A numerical search through crystals of space group R-3m for a wanted density

Using UPET 0.3.1 with PET-OMat-S, I determine which of 13 crystals of space group R-3m has a density of 7.7 g/cm³, to within 0.4 g/cm³, by calculating one candidate after another. The mean atomic mass is already known for each candidate:

| candidate | mean atomic mass (u) |
|---|---|
| SnPb4S5 | 110.78 |
| Ni3Ir | 92.07 |
| Al | 26.98 |
| Zr3TaC4 | 62.83 |
| CaPt4O8 | 72.95 |
| Ti3Co4Rh | 60.28 |
| Na3LiI4 | 72.94 |
| ZnCu6 | 63.81 |
| FeCo2Ni4 | 58.35 |
| Cd6AgAu | 122.41 |
| LiNiO2 | 24.41 |
| MnFeCo3Pt3 | 109.10 |
| ReW4 | 184.31 |

I guide the choice by a trend seen in earlier results for crystals of space group R-3m: those with a higher mean atomic mass mostly have a higher density.

I begin with ReW4 and obtain a density of 19.2 g/cm³. Since the result exceeds the target, I choose CaPt4O8, with a lower mean atomic mass of 72.95 u. It yields 8.1 g/cm³. That matches the target of 7.7 g/cm³ within the tolerance, and I stop after two runs.